# Ga3AlAs4 (I-42m): the strain along [100] under uniaxial stress at which a target minimum direct gap is reached

It is to be determined at which strain along [100] under uniaxial stress a minimum direct gap of 0.920 eV ± 0.009 eV is obtained for Ga3AlAs4 (I-42m). SCAN calculations are run in GPAW for this. All structures had been relaxed beforehand, with PBEsol. Only the settings 0, +1, +2 and +3 % can be used for the runs.

A starting run at +2 % yields 0.987 eV. This lies above the target. To see which way to go, a second run is made at 0 %, which gives 1.101 eV. The last two runs are joined by a straight line, which meets the target at about +3.2 %. The nearest setting, +3 %, gives 0.921 eV. This result is accepted, as it falls within the tolerance of the target. The search required three runs.